### Finding the strain along [100] under uniaxial stress that gives AlIn3As4 (Cm) a wanted mean nearest-neighbour distance

For AlIn3As4 (Cm), we look for the strain along [100] under uniaxial stress that brings the mean nearest-neighbour distance to 2.590 Å, within 0.001 Å. Each setting is calculated with PBE, using VASP. Only the following settings can be run: -2, -1, 0, +1 and +2 %.

The first run, at 0 %, gives 2.578 Å. Current value: too low. Because stretching a crystal usually moves its atoms apart, the search moves toward +1 %. Result: 2.585 Å.

From the last two results, a straight line meets the target at roughly +1.7 %. The run at +2 %, the closest available, gives 2.590 Å. Since this lies within the tolerance, the setting is accepted and the search ends.